**Screening crystals of space group R3m for a set volume per atom**

Which of 12 crystals of space group R3m has a volume per atom of 34.2 Å³, within 0.5 Å³? We calculate the volume per atom of one candidate at a time with rVV10 in the unnamed plane-wave code. The following table gives the known mean atomic mass of each candidate.

| candidate | mean atomic mass (u) |
|---|---|
| Sc2GeTe2S2 | 68.84 |
| TiGeSnC | 62.80 |
| InBiTe3 | 141.32 |
| GaGeSbTe4 | 110.64 |
| Ga2GeTe4 | 103.21 |
| ZnPbTeSe | 119.79 |
| Sc2GeS4 | 41.54 |
| SeCO | 35.66 |
| Ga2TeSe | 86.50 |
| Bi2TeSe2 | 140.70 |
| Si4Ge4Sn3C3 | 56.79 |
| GaSe | 74.35 |

The search draws on a trend in earlier results for crystals of space group R3m. Those with a higher mean atomic mass mostly show a larger volume per atom. GaSe goes first, with a volume per atom of 25.6 Å³. To raise the value, we try Bi2TeSe2, with a mean atomic mass of 140.70 u, which is higher. It returns 31.9 Å³. Too low. We turn to InBiTe3, whose mean atomic mass is higher at 141.32 u, and obtain 34.4 Å³. The result meets the target of 34.2 Å³, so this crystal is the answer.